For Si2GeSnC2 (Imm2), we look for the pressure that gives a lattice parameter c of 15.43 Å within 0.02 Å. Each run is a calculation with PBEsol in VASP. Only the settings 0, 3, 6 and 9 GPa can be used in the calculations.

The run at 0 GPa serves as a starting point and gives 15.76 Å.

It is known that pressure usually shortens the lattice parameters. With the present value too high, the search therefore continues with 6 GPa, and the result is 15.53 Å.

From the last two runs, a linear estimate gives about 8.6 GPa. The next run is made at 9 GPa, the setting closest to it, with the result 15.43 Å.

This result lies within the tolerance of the target, and the search ends here.

A complete list of the runs, given in the order in which they were performed, appears in the table below.

| pressure (GPa) | c (Å) |
|---|---|
| 0 | 15.76 |
| 6 | 15.53 |
| 9 | 15.43 |